The target is a uniaxial stress of -1.9 GPa for Ni3P (I-4), within 0.4 GPa, and the setting to find is the strain along [001] under uniaxial stress. The runs used MACE-MPA-0 in MACE 0.3.16. The available settings for runs are -2.4, -1.2, +1.2 and +2.4 %, and no others.

Run one, at +1.2 %: 1.6 GPa.

The value so far is too high. Since more stretching needs more tensile stress, the next run was -1.2 %, which gave -1.9 GPa. The result is within the tolerance. The search is finished after two runs.